The question here is which biaxial strain in the (100) plane sets the density of Ca4SnPbO8 (P2/m) to 5.634 g/cm³, within 0.010 g/cm³, and we answer it with PET-OMAD-S calculations in UPET. Only the settings -3, -2, -1 and 0 % are open to calculation.

A first calculation at 0 % gives 5.479 g/cm³. The current result is too low. It is known that stretching a crystal usually lowers its density. The search accordingly steps to -2 %, where the value becomes 5.636 g/cm³. The run at -2 % gives 5.636 g/cm³, which meets the target of 5.634 g/cm³. The search takes two runs. An interpolation between the runs places exactly 5.634 g/cm³ at about -1.97 %.